To find which of 10 crystals that contain gallium has a static permittivity of 8.0 within 0.2, we run r2SCAN+D4 calculations in the unnamed code, one candidate at a time.

The band gap of every candidate is already known from earlier calculations. The table below collects these values.

```
candidate          band gap (eV)
MgZnGaAgS4 (I-4)            2.46
MgGaInO4 (Imma)             2.98
GaN (wurtzite)              2.42
AlGa3As2P2 (Cm)             1.72
GaN (zinc blende)           2.24
GaS (Pnnm)                  2.28
AlGaTeS2 (Cc)               2.41
Ga2SiS (I-42d)              1.70
Ga4CN2O (I-42m)             2.04
AlGaTe5 (I-4)               1.48
```

Among crystals that contain gallium, earlier results indicate that the band gap and the static permittivity tend to move in opposite directions. This is used to guide the choice.

1. Starting with GaN (wurtzite), the calculation gives 9.8.
2. Too high, so a larger band gap is called for. The next choice is MgZnGaAgS4, at 2.46 eV, and it yields 7.9.

That settles it: this is the crystal the search set out to find.